The task is to identify which of 10 crystals of space group R3m has an effective hole mass of 0.414 mₑ within 0.030 mₑ. Candidates are calculated one after another with rev-vdW-DF2, using VASP.

The minimum direct gap of each candidate, known from earlier calculations, is listed in the following table.

```
candidate  minimum direct gap (eV)
YbGePCl                      1.328
AgBiPCl                      1.268
WTe2                         1.113
Ga2BiBr                      0.547
GeBi2Se4                     0.351
SrSnS3                       0.573
ScSnSbTe4                    0.495
BN                           4.670
CuBiNCl                      0.651
HgPb3Te4                     0.571
```

In earlier results for crystals of space group R3m, the minimum direct gap and the effective hole mass mostly increase together. This relation, limited to crystals of space group R3m, served as a guide in the search. For YbGePCl, the first candidate, the effective hole mass is calculated to be 0.768 mₑ. This result is too high, so a crystal with a smaller minimum direct gap is taken next: GeBi2Se4, with a minimum direct gap of 0.351 eV. It gives 0.381 mₑ. Based on a straight line through the last two values, the target lies at a minimum direct gap of approximately 0.434 eV. The closest candidate not yet calculated is ScSnSbTe4, at 0.495 eV, and its result is 0.385 mₑ. As this value lies within the tolerance of the target, the search among the crystals was concluded with this candidate.